Which share of Rb replaced by Ag brings RbBr (rock salt) to the set band gap

This search looks for the share of Rb replaced by Ag that brings the band gap of RbBr (rock salt) to 1.168 eV, within 0.200 eV, using LDA in PySCF. These calculations use structures previously relaxed with PBEsol. Possible settings: 0, 25, 50 and 75 % only.

At 0 % the result is 3.920 eV. Result too high at the extreme setting used first. Only one side is left to try, starting with 50 %: 0.617 eV. Target bracketed by 0 % and 50 %. Next run at 25 %, between them: 1.082 eV. This is within the tolerance, so the search ends.